This example shows how to search for the thickness of a film with (110) faces that brings the mean nearest-neighbour distance of MgAu (CsCl type) to 2.8085 Å, within 0.0010 Å. Each run is a PBEsol calculation in GPAW. We are limited to a fixed set of settings here, namely 6.9, 11.5, 16.1 and 20.8 Å, so no other values can be chosen.

Starting at 6.9 Å, we obtain 2.7826 Å. Because the first run was already at an extreme setting and came out too low, only settings in the other direction remain. We therefore move to 11.5 Å, which gives 2.7931 Å.

We are getting closer, but not yet there. Going further, to 16.1 Å, gives 2.8051 Å. The direction was right and the step too small, so we try 20.8 Å next. It gives 2.8078 Å. At 20.8 Å the result is 2.8078 Å, which meets the target of 2.8085 Å. It took four runs.